### Which of the crystals that contain phosphorus has the Debye temperature we want

We search 8 crystals that contain phosphorus for a Debye temperature of 341.5 K, within 4.0 K, calculating one candidate at a time with PET-MAD-S 1.6 in UPET.

We know the volume per atom of every candidate from earlier calculations. The table shows them.

| candidate | structure | volume per atom (Å³) |
|---|---|---|
| ScBP2 | C2/m | 14.78 |
| Al2In3As2P3 | Cm | 24.49 |
| Al2Ga3Sb3P2 | Imm2 | 25.29 |
| Ga8Sb2As3P3 | Pm | 23.23 |
| Ga3SbAsP | Imm2 | 23.80 |
| WMoBiP3 | Cm | 17.06 |
| MgAgP | P4/nmm | 17.63 |
| Al4Sb2AsP | Cm | 25.34 |

For crystals that contain phosphorus, earlier results tell us something useful: when the volume per atom is larger, the Debye temperature is mostly lower. So we let the volume per atom steer the search.

We begin with ScBP2 and get 607.4 K. Since we're above the target, we try Al4Sb2AsP, with its larger volume per atom of 25.34 Å³. It gives 343.8 K. That is the one we want, so we stop the search after two runs.